Mean nearest-neighbour distance across crystals that contain arsenic: finding a match to the target

The question is which of 15 crystals that contain arsenic has a mean nearest-neighbour distance of 2.4379 Å, within 0.0100 Å. The mean nearest-neighbour distance is calculated for one candidate at a time with RPBE in SIESTA 5.4.2.

The table below gives the mean atomic mass of each candidate, which is already available.

\begin{tabular}{lr}
\hline
candidate & mean atomic mass (u) \\
\hline
InAs (Pa-3) & 95 \\
KAsO2 (R-3m) & 37 \\
Al2AsP (R3m) & 40 \\
In2AsP (P3m1) & 84 \\
Li3As (P6\_3/mmc) & 24 \\
Al6AsP5 (P31m) & 33 \\
AlGa5Sb5As (Cm) & 88 \\
In2SbAs (P-4m2) & 107 \\
Al4AsP3 (R-3m) & 34 \\
In3As2P (Imm2) & 88 \\
Al2GaAs2P (P3m1) & 51 \\
Nb2AsP (Imm2) & 73 \\
Zn3InAs2P (P-6m2) & 70 \\
AlAs (zinc blende) & 51 \\
InAs (zinc blende) & 95 \\
\hline
\end{tabular}

Since earlier results for crystals that contain arsenic show that a higher mean atomic mass mostly comes with a larger mean nearest-neighbour distance, that relation is used to decide which candidate to try.

The search begins with Al6AsP5, for which the mean nearest-neighbour distance is 2.4068 Å. As the result lies below the target, the search continues with KAsO2, where the mean atomic mass is higher at 37 u, and obtains 2.4048 Å. For KAsO2 the value went the wrong way despite the rule of thumb, which shows that the mean atomic mass alone does not decide the outcome. Even so, the search goes on. Being too low, this calls for a candidate with a mean atomic mass that is higher. Al2AsP, at 40 u, gives 2.4366 Å. That matches the target of 2.4379 Å, and the search ends after three runs.